## Tuning the lattice parameter b of Hf2TiMoO8 (Pmm2) by pressure

This search finds the pressure for which Hf2TiMoO8 (Pmm2) reaches a lattice parameter b of 6.9765 Å, with a tolerance of 0.0080 Å. Runs use r2SCAN in VASP 6.6.1. The available settings are limited to 0, 4, 8 and 16 GPa. No other values can be run.

The first run, at 0 GPa, gives 7.0572 Å. The current value is too high, and pressure usually shortens the lattice parameters. The search therefore moves to 8 GPa. The result there is 6.9727 Å. This is close enough to 6.9765 Å. The search is complete. An interpolation between runs puts the exact value of 6.9765 Å near 7.64 GPa.